The question is which pressure brings the mean nearest-neighbour distance of MgHgPb3Te5 (R3m) to 3.0250 Å, within 0.0060 Å. It is answered with MACE-MPA-0 in MACE. Values are available at 0, 2, 4 and 6 GPa. Other settings have no entries.

The search begins at 0 GPa, with a result of 3.1345 Å. The last value was too high. It is known that pressure usually brings the atoms closer together. The next run therefore uses 4 GPa, and the result is 3.0547 Å. A straight line through the last two runs reaches the target at about 5.5 GPa. The nearest available setting is 6 GPa. It gives 3.0244 Å. This is close enough to 3.0250 Å. The search is complete.